The question addressed here is what biaxial strain in the (100) plane gives Ti2Ta2NbC5 (C2/m) a density of 9.25 g/cm³, to within 0.01 g/cm³. Each step is a calculation with SevenNet-0, carried out in SevenNet. The available settings are limited to 0, +0.75, +1.5 and +2.25 %.

At +2.25 %, the starting point, the result is 9.10 g/cm³. The value so far is too low. Since stretching a crystal usually lowers its density, the next run used +0.75 %, which gave 9.25 g/cm³. That lies close enough to 9.25 g/cm³, and the search stops after two runs.